**Searching crystals that contain nitrogen for a given elastic constant C11**

The task is to pick from 10 crystals that contain nitrogen the one whose elastic constant C11 comes within 10 GPa of 430 GPa. Calculations with SevenNet-l3i5 in SevenNet 0.13.0 are run for one candidate at a time. Earlier calculations give the formation energy of each candidate, as listed in the table below.

| candidate | structure | formation energy (eV/atom) |
|---|---|---|
| ScAl2Ga2N5 | R3m | −1.0584 |
| Nb2WCN2 | I4mm | −0.5071 |
| GaCu2IN2 | I-4m2 | 0.3271 |
| KN3 | R-3m | −0.2227 |
| Zr2Hf3B4N | R3m | −0.7139 |
| HfTi3TaN5 | R3m | −1.6089 |
| Zr2Hf3C4N | R3m | −1.1446 |
| MgSnN2 | P3m1 | −0.2844 |
| CaTaNO2 | P4/mmm | −2.2793 |
| Ti2NbMoN4 | P3m1 | −1.1061 |

Earlier results for crystals that contain nitrogen show that formation energy and elastic constant C11 mostly move in opposite directions, so that a higher formation energy tends to go with a smaller value of elastic constant C11. We use this to guide the choice among the candidates. We start with Zr2Hf3B4N, for which the calculation gives 306 GPa. We are below the target and therefore move to a lower formation energy. For Zr2Hf3C4N, at −1.1446 eV/atom, we find 428 GPa. We have therefore found the crystal we were looking for, after two runs in total.